**Crystals that contain beryllium: selection by density**

Calculations with PBE in VASP, made for one candidate at a time, are used to identify which of 12 crystals that contain beryllium has a density of 1.608 g/cm³, within 0.100 g/cm³.

The mean atomic mass is already known for every candidate and is listed below.

```
candidate	structure	mean atomic mass (u)
BeCd2O	P6/mmm	62.5
Mg3Be	I4/mmm	20.5
Be3Te4	P-6m2	76.8
Zn2BeS2O	I4/mmm	36.6
Be2Si3	R-3m	20.5
BeAl7	P-43m	24.7
Be2BiSb3	P-3m1	98.7
Be3Se4	F-43m	49.0
BeS	P6_3/mmc	20.5
Be4TeSe3	P-43m	50.1
Be3Cd2Te	I4/mmm	63.2
Be3TeSe2	I4/mmm	52.1
```

Among crystals that contain beryllium, a higher mean atomic mass has mostly gone with a higher density in earlier results. The choice of candidate follows this.

As a starting point, Be3Se4 is calculated, giving a density of 3.260 g/cm³. Since the result exceeds the target, the next candidate is BeAl7, with a lower mean atomic mass of 24.7 u. Its result is 1.634 g/cm³. With this value inside the tolerance, the search is complete after two runs.